Calculations with PBEsol in GPAW are made for one candidate after another, to find which of 12 crystals of space group P4/mbm has a formation energy of -3.2321 eV/atom within 0.1000 eV/atom. The volume per atom of every candidate is known from previous calculations and is tabulated as follows.

```
candidate	volume per atom (Å³)
Li2Ga5	16.41
K3SiBr7	31.86
Hf3B2	14.28
Hf3Ga2	18.85
K3SiF7	14.72
K3SiCl7	26.38
Y2Pd2Pb	21.76
SrTiO3	11.85
Nb3Ga2	16.44
Sr2ZrTiO6	12.71
Sr2ZrHfO6	13.63
SrHfO3	13.63
```

Previous calculations on crystals of space group P4/mbm show a tendency for the formation energy to be higher when the volume per atom is larger, and this informs the selection.

The first candidate is Li2Ga5, whose formation energy comes out as -0.1808 eV/atom. The result exceeds the target, so the search turns to a smaller volume per atom. With SrTiO3, whose volume per atom is 11.85 Å³, the value is -3.2352 eV/atom. This crystal fulfils the requirement. No further candidates are examined.